At what pressure is the Fermi velocity of LaS (rock salt) 7.26 ×10⁵ m/s, to within 0.01 ×10⁵ m/s? We find out with WC calculations in FLEUR MaX-R8.1. A prior relaxation with PBEsol supplies the structures used here. Runs are possible only at 0, 0.5, 1 and 1.5 GPa.

Starting at 0 GPa, the calculation returns 7.18 ×10⁵ m/s.

The first run sits at an end of the available range, and its value is too low. This leaves settings on one side only. The next run uses 1 GPa and gives 7.26 ×10⁵ m/s. The result is close enough to the target of 7.26 ×10⁵ m/s. The search stops here.